Which biaxial strain in the (0001) plane gives ZrRuN2 (R-3m) the band gap we want

I ran LDA in SIESTA to find the biaxial strain in the (0001) plane at which ZrRuN2 (R-3m) reaches a band gap of 0.386 eV. The tolerance was 0.010 eV. The structures were not relaxed with the method used here. That step was done with PBE. At the moment the only settings I can compute are -1, 0, +1 and +2 %.

I started at 0 %. That gives 0.301 eV. The value is below the target. With a single run the direction is unclear, so I tried +2 %. That gives 0.440 eV. From the last two runs, a linear estimate gives about +1.2 %. The closest available choice is +1 %. The result there is 0.386 eV. That is close enough to the target of 0.386 eV, and I stopped there.